## Screening crystals of space group Cm that contain phosphorus for a given minimum optical phonon frequency

To find which of 10 crystals of space group Cm that contain phosphorus has a minimum optical phonon frequency of 50 cm⁻¹ within 1 cm⁻¹, we run PET-OMAD-S calculations in UPET 0.3.1, one candidate at a time. Each candidate's volume per atom has been calculated before, and the values are gathered here.

```json
[
  {"candidate": "In8AsP7", "volume per atom (Å³)": 25.9},
  {"candidate": "AlIn5As2P4", "volume per atom (Å³)": 25.4},
  {"candidate": "Al3In3As2P4", "volume per atom (Å³)": 23.7},
  {"candidate": "In4AsP3", "volume per atom (Å³)": 26.1},
  {"candidate": "B4Sb2AsP", "volume per atom (Å³)": 15.0},
  {"candidate": "Al2B3P4N", "volume per atom (Å³)": 15.3},
  {"candidate": "Al2GaIn3As3P3", "volume per atom (Å³)": 24.1},
  {"candidate": "Al4SbAs2P", "volume per atom (Å³)": 23.6},
  {"candidate": "Al2In4PN5", "volume per atom (Å³)": 15.0},
  {"candidate": "InB7As3P5", "volume per atom (Å³)": 13.7}
]
```

Among crystals of space group Cm that contain phosphorus, earlier results indicate that the volume per atom and the minimum optical phonon frequency tend to move in opposite directions. This is used to guide the choice.

Our first calculation, for Al4SbAs2P, yields 60 cm⁻¹.

That is too high, so we turn to a crystal with a larger volume per atom: In4AsP3, whose volume per atom is 26.1 Å³. It gives 49 cm⁻¹.

This is the crystal we were looking for, so the search stops here.